In this exercise we look among 12 films that contain silicon for one with an ionisation energy of 4.731 eV, within 0.100 eV. The ionisation energy is calculated for one candidate at a time with PBE in GPAW.

From earlier calculations we know the mean nearest-neighbour distance of each candidate, and these values are collected in the table that follows.

| candidate | crystal structure | film | mean nearest-neighbour distance (Å) |
|---|---|---|---|
| HfSiO4(110) | I4_1/amd | 9.4 Å | 1.7357 |
| Si3GeC2(110) | C222_1 | 13.7 Å | 2.0139 |
| SiC(11-20) | P-6m2 | 6.2 Å | 1.6813 |
| Mg6SiGeSn(100) | Imm2 | 9.2 Å | 2.7416 |
| TiSiC2(11-20) | P6_3mc | 8.0 Å | 1.8917 |
| ZnSiN2(11-20) | P3m1 | 7.7 Å | 1.7787 |
| HfSiSe(100) | P4/nmm | 7.1 Å | 2.6055 |
| SiGeO4(100) | P2_1 | 8.8 Å | 1.6512 |
| NbSiC2(11-20) | R3m | 6.4 Å | 1.8985 |
| Si3Ge2C(100) | Imm2 | 3.6 Å | 1.9995 |
| SiSnC2(11-20) | R3m | 8.4 Å | 1.9266 |
| Ti3Pt3SiGe2(11-20) | P3m1 | 8.4 Å | 2.5096 |

We can guide the search with a trend seen in earlier results for films that contain silicon: where the mean nearest-neighbour distance is larger, the ionisation energy is mostly lower.

The first candidate is Ti3Pt3SiGe2(11-20), and the calculation gives 4.229 eV.

Because the value is below the target, we look for a smaller mean nearest-neighbour distance and take Si3GeC2(110) (2.0139 Å). Its result is 4.718 eV.

The search among the crystals is complete, since this one meets the target of 4.731 eV.